To find the biaxial strain in the (001) plane that gives ZnCdSeS (Pmm2) a volume per atom of 23.67 Å³ within 0.03 Å³, I ran a series of PBE+D4 calculations with CP2K 2026.2. Only a fixed set of settings could be run, namely -3, -2, -1 and 0 %.

The starting point was 0 %, where the value came out as 23.86 Å³.
The last result was too high, and because stretching a crystal usually gives it more volume, the following run used −2 %. It returned 23.51 Å³.
According to a linear estimate, the target lies at about −1.1 %. The run at −1 %, as close to this as the settings allow, gave 23.69 Å³.
The result meets the target of 23.67 Å³ within the tolerance, which ended the search after three runs.